**Searching films with (11-20) faces for a target maximum atomic spin moment**

The search covers 11 films with (11-20) faces, looking for a maximum atomic spin moment of 3.3 μB with a tolerance of 0.1 μB. Each candidate is calculated separately with PBEsol in GPAW. Values of the mean nearest-neighbour distance, known from earlier calculations, are given for each candidate in the table below.

| candidate | crystal structure | film | mean nearest-neighbour distance (Å) |
|---|---|---|---|
| CoPd(11-20) | WC type | 5.3 Å | 2.41 |
| SrMn2As2(11-20) | P-3m1 | 7.9 Å | 2.50 |
| Ta2MnB6(11-20) | – | 9 Å, Mn at the surface | 1.94 |
| MnZnS2(11-20) | P3m1 | 5.8 Å | 2.29 |
| MnCdSeS(11-20) | R3m | 5.7 Å | 2.51 |
| CoAg(11-20) | R-3m | 6.7 Å | 2.48 |
| V2C(11-20) | CdI2 type | 7.2 Å | 1.98 |
| FePdSi4(11-20) | R-3m | 3.8 Å | 2.31 |
| CoNi(11-20) | R-3m | 3.7 Å | 2.32 |
| MnHgTeSe(11-20) | P3m1 | 8.8 Å | 2.55 |
| FeNi(11-20) | WC type | 8.6 Å | 2.43 |

Earlier results show a trend among films with (11-20) faces: the mean nearest-neighbour distance and the maximum atomic spin moment mostly rise together, so a larger mean nearest-neighbour distance points to a larger maximum atomic spin moment. The candidates are chosen accordingly. For FePdSi4(11-20), the first candidate, the result is 0.8 μB. The next candidate, MnHgTeSe(11-20), has a larger mean nearest-neighbour distance of 2.55 Å, chosen because the last result was too low. Its result is 4.2 μB. The last two results, taken along a straight line, suggest a mean nearest-neighbour distance of roughly 2.49 Å. Among the candidates left, SrMn2As2(11-20) with 2.50 Å is the closest match and gives 2.9 μB. From a linear estimate, the target should correspond to a mean nearest-neighbour distance of about 2.52 Å. Next is MnCdSeS(11-20), whose mean nearest-neighbour distance of 2.51 Å is nearest to that, giving 4.0 μB. After four runs, the search stops short of its aim. The accumulated results and the guiding rule place the mean nearest-neighbour distance of the wanted crystal between 2.50 Å and 2.51 Å. None of the remaining candidates lies in that interval, and the nearest value obtained was 2.9 μB, for SrMn2As2(11-20).